### Biaxial strain in the (100) plane and the in-plane stress of LaTaSiGeO8 (I-4m2)

For LaTaSiGeO8 (I-4m2), the aim is an in-plane stress of 3.30 GPa within 0.60 GPa, reached by varying the biaxial strain in the (100) plane. The runs use PET-OMAD-S in UPET 0.3.1. Calculations are available only at the settings -1.5, -0.75, +0.75 and +1.5 %.

Starting at −0.75 %, the calculation returns −3.37 GPa.

The value obtained so far is too low. Since more stretching needs more tensile stress, the next run uses +0.75 %, which gives 3.04 GPa.

This satisfies the tolerance, which concludes the search.